A search of crystals that contain strontium for a prescribed Debye temperature

Calculations with MACE-MPA-0 in MACE are made, one candidate after another, to find which of 13 crystals that contain strontium reaches a Debye temperature of 239.61 K within 10.00 K. Previous calculations have established the volume per atom of all candidates. The values are collected in the table that follows.

```
candidate	structure	volume per atom (Å³)
Sr2GePbO6	P4/mmm	13.77
BaSrZrRuO6	Pmmm	14.10
Na5Sr2As3	I4/mmm	28.06
BaSrTiNbO6	Pmmm	13.37
Sr2HfNbO6	P4/m	13.77
Sr2TaRuO6	P4/mmm	13.29
SrHf2PbO6	Pmm2	14.43
Sr3Hf2TaO9	P4/mmm	13.93
Sr2ZrPbO6	Fm-3m	15.20
SrHfZn2	P4/mmm	22.84
SrCaZnN2	Cmcm	17.91
Ba2SrZr2SnO9	Cmmm	14.92
SrLi8MgB4O12	P2/m	10.25
```

The choice follows a trend seen in earlier results for crystals that contain strontium, in which a larger volume per atom mostly goes with a lower Debye temperature.

The first candidate is SrHf2PbO6, for which the Debye temperature comes out as 388.33 K. A larger volume per atom is called for, as the last value was too high. For SrCaZnN2, with a volume per atom of 17.91 Å³, the calculation gives 373.06 K. This is too high, so a crystal with a larger volume per atom is taken next: SrHfZn2, whose volume per atom is 22.84 Å³. It gives 244.46 K. Since this result is within the tolerance, the crystal in question is the one looked for.